Calculations with LAK in VASP were run on one candidate at a time to find which of 11 crystals of space group P4/mmm that contain nickel had a Fermi velocity of 3.95 ×10⁵ m/s, within 0.07 ×10⁵ m/s. Before these calculations, the structures had been relaxed with PBE. The candidates and their known mean atomic mass were as follows.

```
candidate  mean atomic mass (u)
Mn2FeNi                   56.10
Ni2SiGe                   54.53
FeNiIr2                  124.74
FeCo2Ni                   58.10
NiRu                      79.88
NiPt                     126.89
NiPd                      82.56
Al2NiRh                   53.89
BeFeNi2                   45.56
FeNiPt2                  126.17
FeNiAu2                  127.12
```

Among crystals of space group P4/mmm that contain nickel, a higher mean atomic mass had mostly gone with a lower Fermi velocity in earlier results, and the choice was guided by this.

BeFeNi2 was calculated first and gave 5.82 ×10⁵ m/s.

To bring the value down toward the target, FeNiIr2 was taken next for its higher mean atomic mass of 124.74 u. The result was 3.55 ×10⁵ m/s.

The value was too low. The search moved to a lower mean atomic mass with NiPd (82.56 u), which gave 3.40 ×10⁵ m/s.

Contrary to the rule of thumb, NiPd moved the result away from the target. This showed that mean atomic mass alone did not decide the outcome, and the search went on. To bring the value up toward the target, FeCo2Ni was taken next for its lower mean atomic mass of 58.10 u. The result was 3.96 ×10⁵ m/s.

This crystal was within the tolerance of the target, and the search ended after four runs.